## Picking a crystal by its density: a look at crystals of three elements

Out of 14 crystals of three elements, which one comes to a density of 6.6 g/cm³, within 0.3 g/cm³? We check the candidates one after another with PET-MAD-S 1.6 in UPET.

Each candidate's mean atomic mass is known in advance, as the table shows:

```
candidate  structure  mean atomic mass (u)
Ru4SiPb3          R3                   132
TaW2Mo3       P4/mmm                   139
MgZn7Te8          Pm                    94
CuAsF4          Cmmm                    36
SiGe6Sn         P3m1                    73
W2Si3Ge         P4mm                    87
ReWS6         P4/mmm                    70
Mo2Si3C5        Imm2                    34
ScInN2        Pna2_1                    47
KLaCd4         F-43m                   105
Cu3SbS4        I-43m                    55
AlBN2           P3m1                    16
Sc3AgN         Pm-3m                    51
InB4N5           R3m                    23
```

Earlier results for crystals of three elements offer a useful guide: those with a higher mean atomic mass mostly have a higher density as well.

First up is Mo2Si3C5, and its density is 4.9 g/cm³.

That falls short of the target, which points to a higher mean atomic mass. The choice is Cu3SbS4, with a mean atomic mass of 55 u, and it comes out at 5.2 g/cm³.

That is too low, so the next pick has a higher mean atomic mass: ReWS6, at 70 u. It gives 4.7 g/cm³.

ReWS6 breaks the rule of thumb. Its result lies further from the target, which shows that the mean atomic mass alone does not decide the outcome. Since the value falls short, we look for a higher mean atomic mass and choose MgZn7Te8, with 94 u. Its result is 5.4 g/cm³.

The linear estimate from the last two results is a mean atomic mass of about 135 u. That makes Ru4SiPb3, with 132 u, the nearest remaining match, and it gives 12.3 g/cm³.

Drawing a straight line through the last two points suggests a mean atomic mass of roughly 101 u. The nearest remaining candidate is KLaCd4 (105 u), which gives 6.5 g/cm³.

So this is the crystal we set out to find, and it took six runs to get there.